The question: at which shear strain between [11-20] and [1-100] does the minimum direct gap of GaP (R-3m) reach 1.054 eV, within 0.010 eV? Calculations with WC+SOC in GPAW answer it. These calculations use structures that were relaxed with PBEsol. Runs are available only at 0, +1.5, +3 and +4.5 %.

The starting point is 0 %. There the value is 1.132 eV.

The first run used an extreme setting. Its value is too high. Only settings on one side remain. The next run uses +1.5 %. It gives 1.094 eV.

A straight line through the last two runs reaches the target at about +3.1 %. The nearest available setting is +3 %. It gives 1.031 eV.

The target of 1.054 eV is bracketed by +1.5 % and +3 %. There is no setting between these two. Neither result is within the tolerance. We report +3 % as closest, with 1.031 eV. A straight line between the two results hits the target at roughly +2.5 %.

The runs above are summarized in the table below. They appear in the order in which they were made.

| strain (%) | minimum direct gap (eV) |
|---|---|
| 0 | 1.132 |
| 1.5 | 1.094 |
| 3 | 1.031 |